Goal: a surface energy of 0.457 J/m² (tolerance 0.030 J/m²) among 9 films that contain antimony. Method: AM05 in SIESTA 5.4.2, one candidate per run.

For each candidate, the mean nearest-neighbour distance from earlier calculations is as follows.

| candidate | crystal structure | film | mean nearest-neighbour distance (Å) |
|---|---|---|---|
| InNi2Sb(100) | Pmn2_1 | 7.6 Å | 2.538 |
| Cs5Sr2Sb3(100) | I4/mmm | 11.7 Å | 3.583 |
| Ca2SbBr(11-20) | P-6m2 | 10.6 Å | 3.038 |
| NiCuSb2(10-10) | P-3m1 | 3.5 Å | 2.527 |
| ZnSnSb2(110) | I-42d | 8.8 Å | 2.698 |
| InCu2Sb(11-20) | P-6m2 | 10.5 Å | 2.579 |
| PdBiSb(001) | P-1 | 19.0 Å | 2.776 |
| GaIn2Sb3(11-20) | P3m1 | 6.8 Å | 2.758 |
| SbAs(11-20) | R3m | 6.1 Å | 2.611 |

Among films that contain antimony, earlier results indicate that a larger mean nearest-neighbour distance usually comes with a lower surface energy. This tells me which candidate to try. I began with InCu2Sb(11-20), whose surface energy I calculated as 1.015 J/m². The result is above the target. Next came Ca2SbBr(11-20), with a larger mean nearest-neighbour distance of 3.038 Å, which gave 0.109 J/m². From a straight line through the last two results, the target lies at a mean nearest-neighbour distance of about 2.862 Å. The run for PdBiSb(001), the nearest remaining candidate at 2.776 Å, gave 0.448 J/m². This is the crystal the search was meant to find, and no further candidates need checking.